Which of 13 crystals that contain gallium reaches a minimum direct gap of 1.138 eV, within 0.060 eV? To answer this, I computed the minimum direct gap of one candidate at a time with rev-vdW-DF2 in VASP. The mean nearest-neighbour distance of every candidate is known from earlier calculations and is given in the following table.

<table>
<tr><th>candidate</th><th>mean nearest-neighbour distance (Å)</th></tr>
<tr><td>GaN (Fmm2)</td><td>1.86</td></tr>
<tr><td>GaI (C2/m)</td><td>2.90</td></tr>
<tr><td>Al3GaB2N6 (Cm)</td><td>1.65</td></tr>
<tr><td>Ga3InSe4 (P3m1)</td><td>2.52</td></tr>
<tr><td>AlGa2B3N6 (R3)</td><td>1.56</td></tr>
<tr><td>SrGaSiH (P3m1)</td><td>2.11</td></tr>
<tr><td>Ga2SeS (R3m)</td><td>2.42</td></tr>
<tr><td>GaGe2SbS5 (P3m1)</td><td>2.61</td></tr>
<tr><td>GaB7N8 (Imm2)</td><td>1.48</td></tr>
<tr><td>GaP (P-6m2)</td><td>2.26</td></tr>
<tr><td>Ga2B2AsN3 (P-6m2)</td><td>1.82</td></tr>
<tr><td>Ga2PI (R3m)</td><td>2.57</td></tr>
<tr><td>GaIn3Se3S (Cm)</td><td>2.56</td></tr>
</table>

For crystals that contain gallium, previous results indicate that the minimum direct gap is mostly smaller when the mean nearest-neighbour distance is larger. This guided my selection.

The first candidate was GaP, for which I obtained a minimum direct gap of 0.788 eV. The result lies below the target, which calls for a smaller mean nearest-neighbour distance. I took SrGaSiH, at 2.11 Å, and its calculation gave 1.103 eV. This matches the target of 1.138 eV within the tolerance, so the search ended here after two runs.